Find the biaxial strain in the (0001) plane for which the density of NiPd (P-3m1) is 10.592 g/cm³, to within 0.020 g/cm³. The density comes from MEAM calculations in LAMMPS 22 Jul 2025. The available settings are -3, -2, -1 and 0 %. There are no runs at any other setting.

First run, at 0 %: 10.450 g/cm³. We know that stretching a crystal usually lowers its density. With the current value too low, that points to -2 %, and the run there gives 10.711 g/cm³. Draw a straight line through the last two points: it hits the target near -1.1 %. We take -1 %, the closest setting, and get 10.578 g/cm³. This lies within the tolerance of the target, and the search is done.